Target: an electronic permittivity of 5.42, give or take 0.20. Candidates: 10 crystals of space group F-43m. Method: PBEsol in Quantum ESPRESSO, one crystal per run. From earlier calculations, the minimum direct gap of each candidate is already known:

| candidate | minimum direct gap (eV) |
|---|---|
| TiSi5N8 | 3.19 |
| CsKPdF6 | 2.26 |
| NaBH4 | 6.66 |
| HfSi5N8 | 3.37 |
| TiSnO4 | 3.92 |
| SiGeO4 | 4.27 |
| CsKSiF6 | 7.16 |
| ZrSiO4 | 5.01 |
| BaCdFeH6 | 1.52 |
| ZrSi4GeN8 | 3.15 |

Among crystals of space group F-43m, a larger minimum direct gap has mostly gone with a lower electronic permittivity in earlier results, so the search uses that.

ZrSiO4 first. Its electronic permittivity is 2.32. The value falls short. A smaller minimum direct gap should help, so ZrSi4GeN8, at 3.15 eV. It gives 6.65. Linear estimate from the last two results: a minimum direct gap of about 3.68 eV. The closest remaining candidate is TiSnO4 (3.92 eV). Result: 2.59. A linear estimate puts the required minimum direct gap at about 3.38 eV. Among the remaining crystals HfSi5N8, at 3.37 eV, is nearest. Its result is 6.19. So this is where the search stops. Going by the results so far and the rule we used to pick candidates, the crystal we want should have a minimum direct gap between 3.37 eV and 3.92 eV. None of the untried candidates falls in that range. The closest we got was HfSi5N8's, at 6.19.